# Finding the biaxial strain in the (0001) plane at which Co (hcp) has a desired volume per atom

The aim was to find the biaxial strain in the (0001) plane at which Co (hcp) attained a volume per atom of 10.171 Å³ within 0.030 Å³. Calculations were performed with PBE in SIESTA. Only the settings -4.5, -3, -1.5 and 0 % were available for the calculations.

The starting point was 0 %, with a result of 10.868 Å³.

Because stretching a crystal usually gives it more volume and the last result was too high, the search proceeded to −3 %. This run gave 10.410 Å³.

A straight line through the last two runs reached the target at about −4.6 %. The nearest available setting, −4.5 %, gave 10.184 Å³.

This value fell within the tolerance, so the search was concluded after three runs.